This section determines, by vdW-DF3-opt1 calculations in Quantum ESPRESSO, the strain along [001] under uniaxial stress that brings the mean nearest-neighbour distance of V3Ni2 (I4/mmm) to 2.483 Å within 0.001 Å. Only the settings -1, 0, +1 and +2 % can be computed.

Starting at +2 %, the result is 2.476 Å. With 0 %, the next run gives 2.490 Å. This setting was chosen because the first run, made at the outermost available setting, gave a value below the target, which leaves settings on one side only.

A straight line through the last two runs reaches the target at about +1.0 %. The nearest available setting is +1 %, which gives 2.483 Å. The deviation from 2.483 Å is within the tolerance. The search is complete after three runs.